### Finding the biaxial strain in the (100) plane that gives LaYV2O8 (I-4) the wanted volume per atom

The question is at which biaxial strain in the (100) plane the volume per atom of LaYV2O8 (I-4) reaches 13.02 Å³, within 0.02 Å³. I answered it with SevenNet-0 calculations in SevenNet 0.13.0. For reference, the setup only allows runs at -3, -2, -1 and 0 %.

The first setting tried is -3 %, which gives 12.64 Å³. The current value is too low, and stretching a crystal usually gives it more volume. That makes -1 % the sensible next step. It gave 12.88 Å³. Going by a straight line through the previous two points, the target should be near +0.2 %. At 0 %, the nearest setting on offer, the result is 13.01 Å³. That sits within the tolerance of the target, so no further runs are needed. Total: three runs.

Below is the full list of runs, in the same order as they were carried out.

| strain (%) | volume per atom (Å³) |
|---|---|
| -3 | 12.64 |
| -1 | 12.88 |
| 0 | 13.01 |